Finding the biaxial strain in the (001) plane that gave FeC2S2N2 (P-1) a set maximum atomic spin moment

Task: find the biaxial strain in the (001) plane at which the maximum atomic spin moment of FeC2S2N2 (P-1) reached 1.73 μB, within 0.01 μB. Calculations were run with rVV10 in VASP 6.6.1. Runs were possible only at -1.6, -0.8, 0, +0.8 and +1.6 %.

A first calculation at 0 % gave 1.77 μB. Too high. With only one point the direction was not known, so a second run followed at -0.8 %, giving 1.75 μB.

Fitting a straight line to the last two runs gave about -1.60 %. The closest setting on hand, -1.6 %, was run next and gave 1.73 μB. This result was close enough to the target of 1.73 μB, within the tolerance, and the search was finished.